This section determines the strain along [001] under uniaxial stress required for TiN (rock salt) to reach a uniaxial stress of -9.8 GPa within 2.0 GPa. All runs were performed in LAMMPS 22 Jul 2025 at the MEAM level. No settings other than -3, -1.5, +1.5 and +3 % are accessible in the calculations.

Starting at +1.5 % gave 8.5 GPa. Because more stretching needs more tensile stress, a result that is too high indicates on which side the next setting lies. -3 % was therefore run, giving -21.2 GPa. Joining the last two results by a straight line puts the target at roughly -1.3 %. At -1.5 %, the nearest available setting, the result was -9.8 GPa. The required value of -9.8 GPa is reproduced within the tolerance. No further settings were tried.